AlN (zinc blende): reaching a target maximum zone-centre phonon frequency without LO shift by varying the biaxial strain in the (111) plane

Here I looked for the biaxial strain in the (111) plane that gives AlN (zinc blende) a maximum zone-centre phonon frequency without LO shift of 649.1 cm⁻¹, allowing a deviation of 3.0 cm⁻¹. All runs used vdW-DF-C09 in SIESTA 5.4.2. Keep in mind that we can only run the calculations at -2, -1, 0, +1 and +2 %, so the answer has to be one of those settings.

A first run at +1 % gives 641.4 cm⁻¹.

That lies below the target, and from one run there is no way to know the right direction. So I checked 0 %, and it gives 650.5 cm⁻¹.

That is within the tolerance, so the search stops here.

Exactly 649.1 cm⁻¹ would lie at about +0.15 %, judging by interpolation between the runs.